We wish to know the pressure at which the lattice parameter a of ZnTe (zinc blende) comes to 6.05 Å, give or take 0.01 Å. Calculations with r2SCAN, carried out in GPAW 26.7.0, will settle the question. The settings at which a run can be made are 0, 1, 2 and 4 GPa, and none besides.

We begin at 2 GPa and obtain 6.02 Å.

Our value is too low at this stage. Since pressure usually shortens the lattice parameters, the next setting to try is 1 GPa, and it gives 6.05 Å. The value is now close enough to 6.05 Å, and no further runs are needed.